**Worked exercise: finding the biaxial strain in the (001) plane that gives Na2CO3 (C2/m) a chosen density**

The density of Na2CO3 (C2/m) depends on the biaxial strain in the (001) plane. We look for the biaxial strain in the (001) plane at which it equals 2.571 g/cm³, within 0.006 g/cm³. All runs use r2SCAN in the unnamed code. Only the settings -1.5, 0, +1.5 and +3 % are available for the calculations.

We begin at 0 %. The result is 2.612 g/cm³.

We have a value that is too high. It is known that stretching a crystal usually lowers its density. That points the search toward +1.5 %. With +1.5 % we obtain 2.569 g/cm³.

This is within the tolerance. The search ends here.